The pressure needed for a given minimum direct gap of HfO2 (fluorite)

The aim is to find the pressure that brings the minimum direct gap of HfO2 (fluorite) to 4.449 eV, to within 0.004 eV. Each run is a calculation with r2SCAN in VASP. Calculations are available only at 0, 3, 6 and 9 GPa.

A first run at 0 GPa yields 4.359 eV.
At the first setting, which lies at the edge of the range, the value was too low. The search continues on the only side left, with 6 GPa, and the result is 4.420 eV.
The last two runs, joined by a straight line, point to about 8.9 GPa. The nearest setting on offer is 9 GPa. It gives 4.448 eV.
That is close enough to the target of 4.449 eV, and the search stops here.

All the runs described above are collected in the following table, in the order they were carried out.

```json
[
  {"pressure (GPa)": 0, "minimum direct gap (eV)": 4.359},
  {"pressure (GPa)": 6, "minimum direct gap (eV)": 4.420},
  {"pressure (GPa)": 9, "minimum direct gap (eV)": 4.448}
]
```